The question is which of 8 single layers that contain sulfur has an ionisation energy of 6.29 eV, within 0.04 eV. I calculated the ionisation energy for one candidate at a time, with vdW-DF-C09 in SIESTA. The mean nearest-neighbour distance of every candidate is already known from earlier calculations. I have listed them below.

```
candidate	mean nearest-neighbour distance (Å)
GaS	2.36
InS	2.54
ZrHf2S6	2.54
Sn3Se2S4	2.63
Al2Ge2S5	2.52
WSeS	2.46
GeS	2.42
In2SeS	2.58
```

Earlier results tell us something about single layers that contain sulfur. When the mean nearest-neighbour distance is larger, the ionisation energy is mostly higher too. I relied on that.

1. The first candidate is WSeS. Its ionisation energy comes out as 5.52 eV.
2. The result is below the target. I moved to a crystal with a larger mean nearest-neighbour distance, In2SeS with 2.58 Å. It comes out at 6.31 eV.

That matches the target of 6.29 eV. The search ends with this crystal, after two runs.